Tuning the volume per atom of ZnHgSe2 (P3m1) by varying the share of Se replaced by Te

In this example, the share of Se replaced by Te is sought at which the volume per atom of ZnHgSe2 (P3m1) reaches 30.455 Å³, within 0.200 Å³. The question is answered by calculations with Stillinger-Weber in LAMMPS. Runs are restricted to a fixed set of settings, namely 0, 16.7, 66.7, 83.3 and 100 %.

The search is started at 66.7 %, where 28.884 Å³ is obtained. The result is too low, but with only one run it is not known which way the setting should be changed. A second run is therefore made at 0 %, and 25.274 Å³ is obtained. If a straight line is drawn through the last two results, the target is reached at about 96 %. The run is made at the nearest available setting, 100 %, and gives 30.881 Å³. At 66.7 % and 100 %, one result is above the target and the other below it. A run at 83.3 %, between the two, gives 29.764 Å³. For the target of 30.455 Å³, the two neighbouring settings 83.3 % and 100 % bracket the value, but each misses it by more than the tolerance. The closest result is therefore taken: 30.881 Å³, obtained with 100 %. A linear estimate places the target at about 94 %.